### Picking a crystal from gold-doped crystals to match a set substitution energy

Here I look among 12 gold-doped crystals for one with a substitution energy of −0.8 eV within 0.1 eV, calculating each candidate in turn with PBEsol in VASP.

For each candidate I already know the distance to the site's neighbours from earlier calculations:

```
candidate	crystal structure	defect	mean distance to neighbours (Å)
InCu2Ag3	P-6m2	Au-doped, cell of 24 atoms	2.883
Mg2SiGeO6	R3	Au-doped, cell of 40 atoms	2.264
Mg2GaAgS4	Pmn2_1	Au-doped, cell of 32 atoms	2.508
TaCo4Mo	F-43m	Au-doped, cell of 24 atoms	2.454
CaMg3	Fm-3m	Au-doped, cell of 32 atoms	2.997
CdZnS2	P-4m2	Au-doped, cell of 32 atoms	2.448
Zn2Cd4Se5S	P3m1	Au-doped, cell of 36 atoms	2.575
Hg2TeSe	P3m1	Au-doped, cell of 36 atoms	2.612
CoCuBC	Amm2	Au-doped, cell of 32 atoms	2.487
CoSi2	fluorite	Au-doped, cell of 24 atoms	2.499
Pd4Pt2Si3	Amm2	Au-doped, cell of 36 atoms	2.507
ZrCuSi2	P4/nmm	Au-doped, cell of 32 atoms	2.570
```

In earlier results for gold-doped crystals, the substitution energy is mostly lower when the distance to the site's neighbours is larger. This tells me which candidate to try. For Au-doped Mg2GaAgS4, my first candidate, I obtain 0.6 eV. Too high. I move to a larger distance to the site's neighbours and choose Au-doped Hg2TeSe (2.612 Å), which gives 0.8 eV. This is against the rule of thumb: Au-doped Hg2TeSe lies further from the target. Other factors besides the distance to the site's neighbours matter, so I keep searching. To bring the value down I need a larger distance to the site's neighbours, so I calculate Au-doped InCu2Ag3 (2.883 Å) and find −0.2 eV. To bring the value down I need a larger distance to the site's neighbours, so I calculate Au-doped CaMg3 (2.997 Å) and find −0.8 eV. With this I have found the crystal for the target of −0.8 eV after four runs.